### Screening crystals of space group Cm for a target minimum direct gap

Using r2SCAN in GPAW, we calculate the minimum direct gap of 13 crystals of space group Cm one at a time until we find one at 2.36 eV, within 0.08 eV. For each candidate we already know the mean atomic mass, as shown below.

```
candidate     mean atomic mass (u)
GeBi2Te2S2                   115.7
Mg4TeSeS2                     46.0
AlInBAs3                      62.9
ScAl2GaSb4                    82.0
Ta3NbO10                      56.8
MgCd2Te2Se                    97.2
NaLiY2Se4                     65.5
Cu2HgSiTe3Se                 102.2
AlGa4InSb6                    95.9
Al2InBAs4                     59.9
Ge4SnTe4Se                    99.9
Cd4TeSe3                     101.8
Cd2Bi2S4IBr                   97.8
```

For crystals of space group Cm, previous results suggest that the mean atomic mass and the minimum direct gap tend to move in opposite directions: a higher mean atomic mass mostly means a smaller minimum direct gap. The search makes use of this. We started with Al2InBAs4, which gives 0.29 eV. This falls short of the target. A candidate with a lower mean atomic mass is needed, and Mg4TeSeS2, with a mean atomic mass of 46.0 u, gives 2.61 eV. Too high. We therefore moved to a higher mean atomic mass and took Ta3NbO10, with 56.8 u. It yields 2.38 eV. This crystal is the one we were looking for, so the search stops here.